The task is to find the thickness of a film with (010) faces that gives LiC (Immm) an ionisation energy of 6.207 eV. The result may differ from the target by 0.010 eV. Each run uses PBEsol in GPAW. We can run calculations at the following settings only: 4.8, 7.2, 9.6 and 12 Å.

The search starts at 7.2 Å. The result is 6.160 eV. The value so far is too low. The direction of change is not yet known. A run at 9.6 Å is made to find it. It gives 6.174 eV. The value moved toward the target without reaching it. The search continues in the same direction at 12 Å. It yields 6.207 eV. This is within the tolerance of the target. The search stops here.